### A search among iodine-doped crystals for a given substitution energy

The search covers 12 iodine-doped crystals, with a substitution energy of 0.495 eV, within 0.030 eV, as the aim. One candidate at a time is calculated with PET-MAD-S 1.6+D3(BJ) in UPET. The distance to the site's neighbours of each candidate, known from earlier calculations, is listed below.

```
candidate    crystal structure                                                             defect  mean distance to neighbours (Å)
BiSb3Te5Se                 R3m                                          I-doped, cell of 40 atoms                           3.2173
Ga2TeSe                    R3m  I-doped, −1% biaxial strain in the (0001) plane, cell of 28 atoms                           2.7728
GeSeS                     P3m1                                          I-doped, cell of 27 atoms                           2.9120
WMoTeS3                   P3m1                                          I-doped, cell of 24 atoms                           2.7297
AgCl                 rock salt                                          I-doped, cell of 32 atoms                           2.8996
Sb2Se3                    Pnma                                          I-doped, cell of 40 atoms                           3.1667
SnSe2                CdI2 type                                          I-doped, cell of 27 atoms                           3.0449
Mo4Te3Se2S3                 Cm                                          I-doped, cell of 24 atoms                           2.7719
Sn3Se4S2                    Cm                                          I-doped, cell of 27 atoms                           3.0441
W4TeSe6S                  P3m1                                          I-doped, cell of 48 atoms                           2.7275
ZnSe                     I-4m2   I-doped, −1% biaxial strain in the (001) plane, cell of 32 atoms                           2.7483
BiSBr                     Pnma                                          I-doped, cell of 24 atoms                           3.0825
```

Since earlier results for iodine-doped crystals mostly pair a larger distance to the site's neighbours with a lower substitution energy, the search is steered accordingly. For I-doped W4TeSe6S, the first candidate, the substitution energy comes out as 0.785 eV. Since the result lies above the target, the next candidate should have a larger distance to the site's neighbours. The choice is I-doped GeSeS (2.9120 Å), giving 0.013 eV. A straight line through the two latest results suggests a distance to the site's neighbours near 2.7968 Å. The remaining crystal closest to it is I-doped Ga2TeSe (2.7728 Å), with a result of 0.397 eV. Drawn through the last two results, a straight line meets the target at a distance to the site's neighbours of about 2.7373 Å. Nearest among those left is I-doped WMoTeS3, at 2.7297 Å. It yields 0.857 eV. A straight line through the last two results puts the target at a distance to the site's neighbours of about 2.7636 Å. Of the crystals left, I-doped Mo4Te3Se2S3 comes nearest, at 2.7719 Å, and gives 0.470 eV. This crystal is therefore the one sought, found after five runs.